Among 11 films that contain germanium, one with an ionisation energy of 4.804 eV is sought. The tolerance is 0.100 eV. Candidates are calculated one after the other with HSE06 in VASP 6.6.1. Relaxation of the structures was done first, with r2SCAN. Each candidate already has a calculated band gap. The values are as follows.

```
candidate	crystal structure	film	band gap (eV)
Ge2TeSe(010)	Cm	10.1 Å	1.2
GeSnSb2Te5(010)	Cm	6.2 Å	1.1
BaAlGeF(101)	P4/nmm	7.7 Å	0.4
Si2Ge3Sn(100)	Pmn2_1	4.0 Å, H-capped	2.8
ZnCu2GeSe2S2(010)	Pmn2_1	13.2 Å	1.8
ZnGeN2(11-20)	R3m	4.8 Å	1.6
GeSn4Te4Se(11-20)	R3m	8.7 Å	1.1
Sc2GeTe3Se(010)	Imm2	8.7 Å	0.9
AlGeP(11-20)	P3m1	9.8 Å	0.9
ZrGeO4(010)	P2_1/c	4.7 Å	4.6
TiGeO4(001)	P2_1/c	9.8 Å	3.6
```

The candidates are films that contain germanium. For such films that contain germanium, earlier results link a larger band gap with a higher ionisation energy in most cases. The choice relies on this link.

First candidate: GeSn4Te4Se(11-20). The calculation gives 4.921 eV. The result is too high. Next comes Sc2GeTe3Se(010), with a smaller band gap of 0.9 eV. Its value is 4.801 eV. This is the crystal sought. The search is complete.